## Screening crystals that contain lead for a target minimum direct gap

Among 12 crystals that contain lead, one with a minimum direct gap of 3.29 eV (within 0.09 eV) is sought. Candidates are calculated one after the other with LAK in VASP 6.6.1. Earlier calculations provide formation energy for all candidates, as summarised below.

| candidate | structure | formation energy (eV/atom) |
|---|---|---|
| ZrHfPb2O6 | P4/mmm | -2.865 |
| CsPbCl3 | cubic perovskite | -1.882 |
| BaHf2PbO6 | P4/mmm | -3.345 |
| HfTiPb2O6 | P4/mmm | -2.778 |
| ZrHfPb2O6 | I4mm | -2.879 |
| Cs4GePb3Br12 | Im-3m | -1.582 |
| CaZr2PbO6 | P4/mmm | -3.131 |
| BaHf2PbO6 | Pmm2 | -3.356 |
| TaAlPb2O6 | P4/mmm | -2.551 |
| SnPb3S4 | C2/m | -0.687 |
| ScTaPb2O6 | Amm2 | -2.732 |
| CaHf2PbO6 | Pmm2 | -3.298 |

Among crystals that contain lead, minimum direct gap mostly falls as formation energy rises according to earlier results. This trend was used to pick the next candidate. For Cs4GePb3Br12, taken as the first candidate, 2.02 eV is obtained. As the result is below the target, TaAlPb2O6 was chosen next for its lower formation energy (-2.551 eV/atom). This gives 2.16 eV. The value is too low. A candidate with a lower formation energy, BaHf2PbO6 (Pmm2) at -3.356 eV/atom, was calculated next and yields 4.27 eV. A linear estimate from the last two results places the target near a formation energy of -2.982 eV/atom. The closest remaining candidate is ZrHfPb2O6 (I4mm), at -2.879 eV/atom, which gives 3.26 eV. This crystal is thus the one that was sought, found after four runs.